At which biaxial strain in the (10-10) plane does the mean nearest-neighbour distance of TiVO3 (R3c) reach 1.9871 Å, within 0.0010 Å? Calculations with PBE in VASP are used to answer this question. Within this study, a crystal can be computed at -2, -1, 0, +1 and +2 % only.

Starting at -2 % gives a value of 1.9634 Å.

It is well established that stretching a crystal usually moves its atoms apart. As the current result was too low, the setting -1 % was the sensible next choice, and it returned 1.9703 Å.

A straight line through the previous two results meets the target at approximately +1.4 %. Running at the nearest available setting, +1 %, gives 1.9821 Å.

The two latest results, joined by a straight line, suggest about +1.8 %. At +2 %, the closest available value, the calculation gives 1.9868 Å.

This meets the target within the tolerance, and four runs were needed in all.